A series of PBEsol calculations in VASP 6.6.1 was undertaken to establish the share of O replaced by N at which the gap between filled and empty levels of Si3GeO8 (C2/m) lies within 0.20 eV of 3.80 eV. Runs are possible at 0, 4.17, 6.25 and 12.5 % and at no other settings.

The initial run was made at 6.25 % and produced 0.53 eV. The value falls short of the target, but from one run it cannot be told which way to go. A second calculation at 0 % was carried out for this reason and yielded 3.85 eV. The tolerance is met, and the search is accordingly closed.